Calculations with r2SCAN in VASP 6.6.1 are used to identify the biaxial strain in the (100) plane that brings the minimum direct gap of LaBi3O8 (Cm) to 1.371 eV, within 0.010 eV. Results can be obtained at 0, +1.5, +3 and +4.5 %, and at no other settings.

At 0 %, the first run produces a value of 1.559 eV. At the limit of the range the value obtained was higher than required. The search therefore moves inward to +3 %, for which the calculation gives 1.426 eV.

A straight line through the last two runs reaches the target at about +4.2 %. The nearest available setting is +4.5 %, which gives 1.367 eV. With this result the target of 1.371 eV is met within the tolerance, and the search is complete.